**Strain normal to the plane of Ga3InSb4 (P3m1) as a function of biaxial strain in the (0001) plane**

PBE calculations with CP2K 2026.2 locate the biaxial strain in the (0001) plane giving Ga3InSb4 (P3m1) a strain normal to the plane of -0.572 % (tolerance 0.100 %). The accessible settings are restricted to -3, -1.5, +1.5 and +3 %.

At +3 %, the result is -1.163 %. The result so far is too low. Given that a crystal that is stretched in a plane usually gets thinner across it, +1.5 % is run next and yields -0.570 %. This satisfies the tolerance, and the search is complete after two runs.